This search looks for a crystal with a maximum zone-centre phonon frequency without LO shift of 628.56 cm⁻¹, within 20.00 cm⁻¹, among 12 crystals that contain chlorine. The maximum zone-centre phonon frequency without LO shift is calculated with SevenNet-l3i5+D3(BJ) in SevenNet, one candidate at a time.

Each candidate's mean atomic mass is available before the search starts. The values are as follows.

```
candidate             mean atomic mass (u)
Rb3Cr2Cl9 (P6_3/mmc)                  48.5
CuAgCl2 (P3m1)                        60.6
Zr2BrN2Cl (R3m)                       54.3
Cs2HfI3Cl3 (R3m)                     103.5
PCl3 (P6_3)                           34.3
SiCl3 (C2/m)                          33.6
CuBiCl4 (C2/m)                        69.1
Rb2CaH2Cl2 (P4/mmm)                   40.6
Cs2GeI3Cl3 (R3m)                      91.7
LiBiSCl2 (Cmcm)                       63.8
Mg2PCl (R3m)                          28.8
InBiPCl (R3m)                         97.6
```

Earlier results cover crystals that contain chlorine. They show that a higher mean atomic mass mostly comes with a lower maximum zone-centre phonon frequency without LO shift. The workflow uses this to pick candidates.

The first calculation is for Rb2CaH2Cl2. The maximum zone-centre phonon frequency without LO shift is 979.24 cm⁻¹. This result is too high. The next candidate therefore has a higher mean atomic mass. It is Cs2GeI3Cl3, with a mean atomic mass of 91.7 u. Its result is 282.05 cm⁻¹. A linear estimate from the last two results points to a mean atomic mass of about 66.3 u. The closest remaining candidate is LiBiSCl2, with 63.8 u. Its result is 442.05 cm⁻¹. The result lies below the target. The search moves to a lower mean atomic mass. The next candidate is Zr2BrN2Cl, with 54.3 u. It yields 642.23 cm⁻¹. Zr2BrN2Cl gives 642.23 cm⁻¹. This meets the target of 628.56 cm⁻¹. The search took four runs.